Calculations with PBEsol in VASP 6.6.1 search 12 crystals of space group Pmm2 for a volume per atom of 12.1 Å³, within 0.6 Å³. One candidate is calculated at a time.

The table lists the candidates with their known mean atomic mass.

```
candidate    mean atomic mass (u)
TaNbAs2                    105.92
LaGaPt2Ge                  134.28
Ga2Sb2P3Cl3                 58.22
Si3PbC4                     42.44
MnFe2Co5Pd4                 73.91
Hg7Pd                      188.82
BaNiTeS                     88.92
CsGaSO                      62.67
GaSbAsP                     74.34
Zr2HfMoO8                   48.74
RbGaSeO                     62.54
Au2SnBi2Sb                 175.39
```

Earlier results for crystals of space group Pmm2 suggest a rule. A higher mean atomic mass mostly comes with a larger volume per atom. Candidates were chosen with this in mind.

1. First, Ga2Sb2P3Cl3 is tried. It gives a volume per atom of 22.6 Å³.
2. The value is too high. The search moves to a lower mean atomic mass. Si3PbC4, with 42.44 u, gives 11.9 Å³.

This crystal is therefore the one sought.